Calculations with PBEsol in FLEUR are used to find the thickness of a film with (110) faces at which Fe (bcc) has a net spin moment per atom of 2.21 μB, to within 0.01 μB. No settings other than 5.9, 9.9, 13.8 and 17.7 Å were considered in the runs.

A first run at 5.9 Å gives 2.53 μB. A value that is too high was obtained in the first run, which used the extreme setting. Only one side is therefore left, and 9.9 Å is run next, giving 2.29 μB. The last step went the right way but not far enough, so 13.8 Å, further on, is tried next. It gives 2.24 μB. Since the last step fell short, the setting is moved further in the same direction, to 17.7 Å. This yields 2.21 μB. The target of 2.21 μB is met within the tolerance, and the search is stopped.